# Searching crystals that contain chlorine for a target band gap

Using PBEsol+D3 in GPAW 26.7.0, we calculate the band gap of 12 crystals that contain chlorine one by one until we find a value within 0.2 eV of 1.1 eV. Keep in mind that the geometries come from an earlier relaxation with r2SCAN. The mean atomic mass is already known for every candidate and is listed below.

| candidate | structure | mean atomic mass (u) |
|---|---|---|
| Li2BrCl | R-3m | 32 |
| BaCSNCl | P2_1/m | 46 |
| MgCdAsCl | P3m1 | 62 |
| CsAuCl3 | I4/mmm | 87 |
| Li2BrCl | Imma | 32 |
| Hg2Ge2N3Cl3 | R3 | 69 |
| Sr2IBr2Cl | P3m1 | 83 |
| Cs2TeCl6 | Fm-3m | 67 |
| Rb6Br5Cl | C2/m | 79 |
| Li2BrCl | Fd-3m | 32 |
| Cd2Ge2N3Cl3 | R3 | 52 |
| Cs2AgSbCl6 | Fm-3m | 71 |

For crystals that contain chlorine, previous results indicate that the band gap mostly falls as the mean atomic mass rises: a higher mean atomic mass tends to mean a smaller band gap. The choice of candidate follows this trend.

1. Starting with Li2BrCl (Imma), we obtain 5.2 eV.
2. Too high. We move to a crystal with a higher mean atomic mass, namely Cs2AgSbCl6 (71 u), which gives 1.2 eV.

This crystal falls within the tolerance of the target, so the search ends with it.